There are 10 candidates, all of them crystals that contain phosphorus. We want one with a band gap of 0.29 eV, accurate to 0.06 eV. The calculations use vdW-DF-C09, run in SIESTA. The table below gives the known mean atomic mass of every candidate.

```
candidate       mean atomic mass (u)
InSbAsP (R3m)                   85.6
AlPS4 (I222)                    31.0
In2SbP (P3m1)                   95.6
Al5As2P3 (R3m)                  37.8
InB7As3P5 (Cm)                  35.6
Ga2SbP (P3m1)                   73.0
Al6AsP5 (P3m1)                  32.6
YAl3P4 (Cm)                     36.7
FePS3 (C2/m)                    36.6
Al2SbP (P3m1)                   51.7
```

Earlier results for crystals that contain phosphorus show a trend. Those with a higher mean atomic mass mostly have a smaller band gap. We use this to guide the choice.

1. We start with Al5As2P3. The calculation gives 1.28 eV.
2. The last result lies above the target. We pick Ga2SbP, since its mean atomic mass of 73.0 u is higher. Its result is 0.00 eV.
3. Too low. Next comes Al2SbP, with a lower mean atomic mass of 51.7 u. It yields 0.32 eV.

This is within the tolerance. So this crystal is the one we were looking for.